For TiTaNb5N7 (I4mm), we search for the pressure that yields a lattice parameter a of 3.085 Å within 0.001 Å, running PBE calculations in VASP. We restrict the runs to 0, 2, 4 and 8 GPa, and no intermediate settings are computed.

At 0 GPa, the first calculation yields 3.092 Å. The current result is too high, and pressure usually shortens the lattice parameters. The next run therefore uses 4 GPa and yields 3.079 Å. From the last two runs, a linear estimate gives about 2.2 GPa. The nearest setting we can use is 2 GPa, which yields 3.085 Å. This is within the tolerance of the target value, so the search ends.